## Density of ZnO (wurtzite) as a function of pressure

Calculations with Tersoff in LAMMPS were used to find the pressure giving ZnO (wurtzite) a density of 5.886 g/cm³, within 0.010 g/cm³. The set of settings was fixed in advance at 0, 2, 4, 6 and 8 GPa, so runs could be made at these values only.

At 6 GPa, the first run gave 5.951 g/cm³. So far the value had been too high. It is known that pressure raises the density. On that basis 2 GPa was chosen next, and it gave 5.807 g/cm³.

The last two runs, joined by a straight line, met the target near 4.2 GPa. The next run used 4 GPa, as near as was available, and gave 5.880 g/cm³. This was within the tolerance, and the search ended after three runs.